Aim: a crystal among 12 crystals that contain fluorine with a band gap of 3.759 eV, within 0.200 eV. Method: PBE in GPAW, one candidate at a time.

From earlier calculations I already have the formation energy for every candidate:

```
candidate  structure  formation energy (eV/atom)
HfNF             P-1                     −2.4091
KAlAgF5         Pmmm                     −2.6931
CsAgF3        I4/mcm                     −1.8659
Zr2Ge2PF        P4mm                     −1.1337
SrBIF4         F-43m                     −2.7428
Mg3PbF8         Cmmm                     −3.0249
PtF4            Fdd2                     −1.2484
CdPbF4        P4/mmm                     −2.2414
Hg3NF3         Pm-3m                     −0.5327
Cs2BrF          R-3m                     −2.2155
KMg2ScF8          Cm                     −3.4380
KNaNiF4         I4mm                     −2.2881
```

Guide for the search: among crystals that contain fluorine, earlier results show that a higher formation energy mostly comes with a smaller band gap. I start with KNaNiF4. Its band gap comes out as 1.711 eV. With the result below the target, I go to a lower formation energy and calculate Mg3PbF8 (−3.0249 eV/atom). It gives 3.714 eV. The result is close enough to 3.759 eV, so this crystal is my answer.